Using PBEsol in the unnamed code, we look for a crystal with a band gap of 2.01 eV, within 0.10 eV, among 12 crystals of space group Cm that contain oxygen. The candidates are calculated one by one.

The table below lists the mean atomic mass of each candidate, which is already known.

```
candidate  mean atomic mass (u)
Zn8SO7                     41.7
Mg3Zn5O8                   33.0
BaTiO3                     46.6
ZnO                        40.7
NiO2                       30.2
AlGa3O6                    33.2
SnO                        67.4
MgO                        20.2
Al3GaO6                    24.7
TiO2                       26.6
SrTiO3                     36.7
KPH2SO3                    19.0
```

For crystals of space group Cm that contain oxygen, a higher mean atomic mass mostly goes with a smaller band gap, according to earlier results. This helps us decide which candidate to try.

First we calculate AlGa3O6 and obtain 2.73 eV.

The result is above the target. We therefore pick a crystal with a higher mean atomic mass, ZnO (40.7 u), and get 0.71 eV.

Fitting a straight line through the last two results, the target lies near a mean atomic mass of 35.9 u. So we try SrTiO3, with a mean atomic mass of 36.7 u, and obtain 1.97 eV.

The result is within the tolerance, and this crystal is the one the search was after.